Runs with PBEsol in Quantum ESPRESSO are made on 10 arsenic-doped crystals, one candidate at a time, to find one with a change in volume per atom of 2.654 % to within 0.300 %. For each candidate, the distance to the site's neighbours from previous calculations is listed below.

| candidate | crystal structure | defect | mean distance to neighbours (Å) |
|---|---|---|---|
| TiSi3O8 | Immm | As-doped, cell of 36 atoms | 2.3315 |
| Ge3Pb | P-4m2 | As-doped, cell of 32 atoms | 2.5290 |
| Ti2SiGe | Pmmm | As-doped, cell of 32 atoms | 2.8110 |
| Cu4Te3Se | P-6m2 | As-doped, cell of 32 atoms | 2.5930 |
| C | diamond | As-doped, +0.5% biaxial strain in the (111) plane, cell of 32 atoms | 1.7989 |
| Pb2SeS | P4/mmm | As-doped, +0.75% biaxial strain in the (001) plane, cell of 32 atoms | 2.9621 |
| Nb4CoP | P4/mcc | As-doped, cell of 24 atoms | 2.6399 |
| Si2GeC | R3m | As-doped, cell of 32 atoms | 2.4127 |
| ZrHf5N6 | P2/m | As-doped, cell of 24 atoms | 2.4801 |
| RhTe2 | Pa-3 | As-doped, cell of 24 atoms | 2.6033 |

For arsenic-doped crystals, earlier data show a smaller change in volume per atom mostly accompanying a larger distance to the site's neighbours. That trend informs which candidate comes next.

Starting with As-doped Cu4Te3Se: -1.479 %.

As the result is below the target, the next candidate should have a smaller distance to the site's neighbours. As-doped Si2GeC, at 2.4127 Å, comes out at 5.999 %.

On a straight line through the last two results, the target would lie at a distance to the site's neighbours of roughly 2.4934 Å. Among the remaining candidates As-doped ZrHf5N6 comes closest, with 2.4801 Å. It gives 5.606 %.

That is too high, so a crystal with a larger distance to the site's neighbours is next: As-doped Ge3Pb, whose distance to the site's neighbours is 2.5290 Å. It gives -1.178 %.

Left the search there after four runs. On present results and the search rule, the wanted distance to the site's neighbours lies between 2.4801 Å and 2.5290 Å, but no candidate left untried comes within those bounds. The nearest miss was As-doped ZrHf5N6 at 5.606 %.